# Screening films with (101) faces for a target work function

Which of 9 films with (101) faces has a work function of 4.40 eV, within 0.04 eV? We calculate the work function one candidate at a time with PBEsol in the unnamed plane-wave code.

Earlier calculations give the mean nearest-neighbour distance of each candidate:

| candidate | crystal structure | film | mean nearest-neighbour distance (Å) |
|---|---|---|---|
| V5S4(101) | I4/m | 11.8 Å | 2.2966 |
| Th2Ag(101) | I4/mcm | 4.5 Å | 3.0476 |
| RbFe2Bi2(101) | I4/mmm | 10.5 Å | 2.7170 |
| Cu2Ag3(101) | P4/nmm | 11.2 Å | 2.6189 |
| RbIn2Au4(101) | I4/mcm | 15.1 Å | 2.8259 |
| Ba2LuCu3O6(101) | P4/mmm | 3.6 Å | 1.9870 |
| Zr2Rh(101) | I4/mcm | 8.4 Å | 2.6547 |
| Th4AlIn(101) | – | 9 Å, In at the surface | 3.0640 |
| Fe2B(101) | I4/mcm | 6.4 Å | 2.0485 |

Guided by earlier results, in which films with (101) faces with a larger mean nearest-neighbour distance mostly show a smaller work function, the search proceeds accordingly.

RbIn2Au4(101) is tried first, with a work function of 3.51 eV. The value is too low. Fe2B(101), with a smaller mean nearest-neighbour distance (2.0485 Å), gives 4.43 eV. The search stops here: this is the crystal sought.